**Target volume per atom of BaRuO3 (cubic perovskite): search over the strain along [111] under uniaxial stress**

At which strain along [111] under uniaxial stress does BaRuO3 (cubic perovskite) reach a volume per atom of 12.640 Å³, within 0.008 Å³? This is answered with PBEsol calculations in the unnamed code. Only the settings -1, 0, +1 and +2 % are available for calculation.

The first run, at -1 %, gives 12.471 Å³. The search has so far given a value that is too low. We used the fact that stretching a crystal usually gives it more volume to choose the next setting. That setting is +1 %. The result is 12.579 Å³.

Drawing a straight line through the last two runs gives about +2.1 %. At +2 %, the nearest available setting, the result is 12.635 Å³. This result matches the target of 12.640 Å³ within the tolerance. The search ends here, after three runs.